**Ionisation energy screening of films with (100) faces that contain fluorine**

We search 11 films with (100) faces that contain fluorine for an ionisation energy of 3.50 eV within 0.20 eV, running PBEsol in Quantum ESPRESSO 7.5 on one candidate after another. We already know the mean nearest-neighbour distance of each candidate from earlier calculations, listed here.

```
candidate,crystal structure,film,mean nearest-neighbour distance (Å)
PdF4(100),I4_1md,13.2 Å,1.8961
Mg3Br4F2(100),I4/mmm,11.6 Å,2.2537
AlFeF5(100),Immm,7.2 Å,1.8044
Ba2Mn2Se2OF2(100),I4/mmm,4.2 Å,2.4047
YOF(100),P4/nmm,3.8 Å,2.1313
BaIF(100),P4/nmm,13.8 Å,2.9021
NaMgF3(100),Pnma,8.2 Å,2.0071
BaLiTeF(100),P4/nmm,6.7 Å,2.5902
Cs2IF(100),P4/mbm,13.1 Å,3.0448
LaTeF(100),P4/nmm,6.4 Å,2.7203
YTeF(100),P4/nmm,12.2 Å,2.5205
```

Earlier results show a trend within films with (100) faces that contain fluorine. A larger mean nearest-neighbour distance mostly comes with a lower ionisation energy, which points to the next candidate.

1. The first calculation, for Ba2Mn2Se2OF2(100), returns an ionisation energy of 4.11 eV.
2. The result exceeds the target. We move to a larger mean nearest-neighbour distance and take YTeF(100) (2.5205 Å), which yields 4.50 eV.
3. The result for YTeF(100) moves away from the target, against the rule of thumb, so mean nearest-neighbour distance is not the only factor. The search continues. To bring the value down, we pick a crystal with a larger mean nearest-neighbour distance, LaTeF(100) at 2.7203 Å. It gives 4.21 eV.
4. Above target. Next comes BaIF(100), with a larger mean nearest-neighbour distance (2.9021 Å), and the result is 5.19 eV.
5. Against expectation, BaIF(100) shifts the result away from the target. We conclude that mean nearest-neighbour distance alone does not control it and continue. To bring the value down, we pick a crystal with a larger mean nearest-neighbour distance, Cs2IF(100) at 3.0448 Å. It gives 3.48 eV.

This crystal meets the target of 3.50 eV, so the search ends after five runs.